# Which of the crystals that contain arsenic has the band gap we want?

Calculations with r2SCAN+D3(BJ) in GPAW are made one candidate at a time, to find which of 10 crystals that contain arsenic has a band gap of 1.892 eV, within 0.080 eV. Before these calculations, the crystal structures had been relaxed with r2SCAN. Already on hand for all candidates is the mean atomic mass, given below.

```
candidate,structure,mean atomic mass (u)
Al4As3P,Pmm2,45.5
In2AsP,R3m,83.9
Al3In3AsP5,Cm,54.6
BAsO4,I-4,25.0
CdAgAsS3,Cc,65.2
Ba2CuAuAs2,P-6m2,114.2
Al3As2P,I-4m2,43.6
AlGa4As3P2,Cm,59.3
GaAlAs2,P-3m1,61.6
MgCdSi2As4,I-4,61.6
```

A useful pattern holds for crystals that contain arsenic in earlier results: a higher mean atomic mass mostly comes with a smaller band gap.

First up is MgCdSi2As4, with a result of 1.581 eV. Since the value is below the target, Al3In3AsP5 follows, its mean atomic mass of 54.6 u being lower. It returns 1.898 eV. This crystal fits, and the search ends here.